Calculations with PBEsol in FLEUR are used to find the biaxial strain in the (110) plane at which Si5Ge (I-4m2) attains a band gap of 0.324 eV, to within 0.009 eV. Calculations are available only at the settings -1.5, -1, -0.5 and 0 %.

The opening run is made at -0.5 % and gives 0.382 eV. This value is too high, and a single run does not show which direction to take, so a second run is made at -1.5 %. It gives 0.265 eV. By a linear estimate through the last two points, the target lies at about -1.00 %. The next run therefore uses -1 % and gives 0.324 eV. The setting -1 % satisfies the target, giving 0.324 eV. In total, three runs were made.

In the order in which they were performed, the runs are as follows.

```
strain (%)  band gap (eV)
-0.5                0.382
-1.5                0.265
-1                  0.324
```